The target is a maximum zone-centre phonon frequency without LO shift of 128.25 cm⁻¹, within 5.00 cm⁻¹, and the candidates are 9 crystals that contain lead. Calculations with EAM in LAMMPS 22 Jul 2025 are run for one candidate after another. The following table gives the mean nearest-neighbour distance of the candidates, as obtained in earlier calculations.

| candidate | structure | mean nearest-neighbour distance (Å) |
|---|---|---|
| CoAg2Pb | Heusler | 2.901 |
| Au3Pb | Cu3Au type | 3.050 |
| FeCoAgPb | F-43m | 2.812 |
| Au2Pb | cubic Laves | 2.980 |
| Al2Pb | CdI2 type | 2.919 |
| AgPb | CsCl type | 3.110 |
| AuPb4 | Ccce | 2.992 |
| Cu3Pb | R-3m | 2.604 |
| Cu2Pb | I4/mmm | 2.714 |

Among crystals that contain lead, a larger mean nearest-neighbour distance has mostly gone with a lower maximum zone-centre phonon frequency without LO shift in earlier results. This trend guides the choice of candidates.

For the first candidate, AuPb4, the calculation gives 97.30 cm⁻¹. Because the value is too low, the search turns to Al2Pb, which has a smaller mean nearest-neighbour distance (2.919 Å). The calculation gives 232.24 cm⁻¹. By a straight line through the two latest results, the target lies near a mean nearest-neighbour distance of 2.975 Å. So next is Au2Pb, at 2.980 Å: 127.57 cm⁻¹. The search is complete after three runs, because this crystal matches the target within the tolerance.